We want the biaxial strain in the (010) plane that brings the minimum direct gap of Ge2SiN4 (P2_1/m) to 3.04 eV, to within 0.02 eV. Calculations with PBE in SIESTA 5.4.2 are used to find it. The available settings are -2.4, -1.6, -0.8 and 0 %. Calculations at any other setting cannot be requested.

Our first setting is 0 %. The result is 2.57 eV. Since the first run already sat at one end of the range and fell short, the search can only continue in one direction. The next run uses -1.6 % and returns 2.91 eV. The linear estimate from the last two runs is about -2.21 %, so the next run is at -2.4 %, the nearest available setting. It gives 3.04 eV. That is close enough to 3.04 eV to fall within the tolerance, and the search stops after three runs.